# Screening crystals of space group P-4m2 for a particular minimum direct gap

Calculations with LDA in GPAW are used to identify which of 11 crystals of space group P-4m2 reaches a minimum direct gap of 2.0 eV, within 0.1 eV. The candidates are treated one at a time. For each candidate, the formation energy is already known from previous calculations:

| candidate | formation energy (eV/atom) |
|---|---|
| TiSiC2 | -0.0110 |
| CaZnO2 | -2.3469 |
| LaNbO4 | -3.2006 |
| Ga3InP4 | -0.3340 |
| Ga2SbP | -0.2013 |
| MgHgSe2 | -0.7180 |
| HfGeO4 | -2.7055 |
| ScNbO4 | -3.3998 |
| InAlSb2 | -0.1218 |
| Al3BP2N2 | -0.8851 |
| AlBP2 | -0.2668 |

In crystals of space group P-4m2, as earlier calculations show, a higher formation energy mostly coincides with a smaller minimum direct gap. The search takes this tendency as its guide. Beginning with InAlSb2, the minimum direct gap is found to be 0.6 eV. The result falls short of the target, and the search turns to a lower formation energy. The choice is HfGeO4, at -2.7055 eV/atom, which yields 1.2 eV. Since the value is too low, the next candidate should have a lower formation energy. ScNbO4, with -3.3998 eV/atom, gives 2.3 eV. Linear estimation gives a formation energy of about -3.2104 eV/atom for the target. Among the candidates left, LaNbO4 lies nearest at -3.2006 eV/atom, and its result is 2.0 eV. With this value close to 2.0 eV, the search has found its crystal after four runs.